Which biaxial strain in the (0001) plane gives YFe3 (R-3m) the wanted volume per atom

PBEsol calculations in the unnamed code are used to find the biaxial strain in the (0001) plane that gives YFe3 (R-3m) a volume per atom of 14.514 Å³. A result within 0.040 Å³ counts as a match. Only -2, -1, 0, +1 and +2 % can be used as settings.

At 0 %, the first result is 14.218 Å³. The last result was too low. The choice of the next setting follows from the fact that stretching a crystal usually gives it more volume. That setting is +1 %. It yields 14.407 Å³. A linear estimate from the last two runs puts the target near +1.6 %. The run is made at +2 %, the closest available setting. The result is 14.593 Å³. The search ends without a match. The target of 14.514 Å³ falls between the results for the neighbouring settings +1 % and +2 %. Neither result is within the tolerance. The best is +2 %, with 14.593 Å³. A straight line between them would reach the target at about +1.6 %.